For HfCoNiSi2 (I-4m2), the task is to tune the biaxial strain in the (100) plane until the density is 8.87 g/cm³ to within 0.01 g/cm³. The calculations were done with PBEsol in VASP 6.6.1. For reference, the setup only allows runs at -1.5, -0.75, 0, +0.75 and +1.5 %.

The first setting tried is -1.5 %, which gives 9.07 g/cm³.

The current value is too high, and stretching a crystal usually lowers its density. That makes -0.75 % the sensible next step. It gave 9.00 g/cm³.

From the last two runs, a linear estimate gives about +0.64 %. The next run is at +0.75 %, the closest setting available, and it gives 8.87 g/cm³.

That's within the tolerance, so the search is done.